For SnSb (P6/mmm), the pressure giving a mean nearest-neighbour distance of 3.0198 Å within 0.0050 Å is sought through r2SCAN calculations in GPAW. Runs are available at 0, 1.5, 3 and 6 GPa and at no intermediate values.

A first calculation at 0 GPa returns 3.0724 Å. Because pressure usually brings the atoms closer together, a result that is too high points to 1.5 GPa as the next setting. This run gives 3.0421 Å. A straight line through the last two runs reaches the target near 2.6 GPa. The nearest available setting, 3 GPa, gives 3.0166 Å. Since this matches the target of 3.0198 Å within the tolerance, no further runs are needed.